Among 12 crystals of space group R-3, the question is which has an elastic constant C33 of 64.36 GPa, within 9.00 GPa. To answer it, candidates are calculated in turn with PET-OMat-S in UPET 0.3.1. Values of the volume per atom for all candidates, known from earlier calculations, are given here.

| candidate | volume per atom (Å³) |
|---|---|
| MnPtF6 | 14.409 |
| ZnSnO3 | 11.926 |
| ZnGeO3 | 10.340 |
| La2AlRuO6 | 11.897 |
| Na2PdO6 | 11.896 |
| ZnSiO3 | 9.344 |
| MnWF6 | 16.663 |
| Sr2LaFeO6 | 14.388 |
| Li3SbSe3 | 23.422 |
| La2AlFeO6 | 11.532 |
| Co6Ir | 11.484 |
| V3CrTe6 | 24.947 |

Within crystals of space group R-3, the elastic constant C33 has mostly been lower where the volume per atom is larger, according to earlier results. This rule, limited to crystals of space group R-3, steers the choice of candidates. The first candidate is Na2PdO6, with an elastic constant C33 of 101.77 GPa. Since the result lies above the target, we turn to a crystal with a larger volume per atom. This is Sr2LaFeO6, at 14.388 Å³, and it gives 165.85 GPa. Contrary to the rule of thumb, Sr2LaFeO6 takes the value further from the target. Clearly the volume per atom is not the only factor, and we go on. Since the result lies above the target, we turn to a crystal with a larger volume per atom. This is MnWF6, at 16.663 Å³, and it gives 41.09 GPa. Joining the last two results by a straight line, the target falls at a volume per atom of roughly 16.239 Å³. Among those left, MnPtF6 with 14.409 Å³ is nearest, and its result is 60.49 GPa. This is close enough to 64.36 GPa, so this crystal is the answer to the search.